**Biaxial strain in the (0001) plane needed for a given band gap in B3Sb2P (P3m1)**

Runs with PBEsol in ABINIT are used to find the biaxial strain in the (0001) plane at which B3Sb2P (P3m1) reaches a band gap of 0.40 eV. A deviation of up to 0.01 eV is accepted. We can run at -1, 0, +1 and +2 %. No other settings are possible.

A run at -1 % comes first. It gives 0.32 eV.

The first run at an extreme setting gave a value that was too low. This leaves settings on one side only. We therefore try 0 %. The result is 0.40 eV. This result meets the target. The search stops after two runs.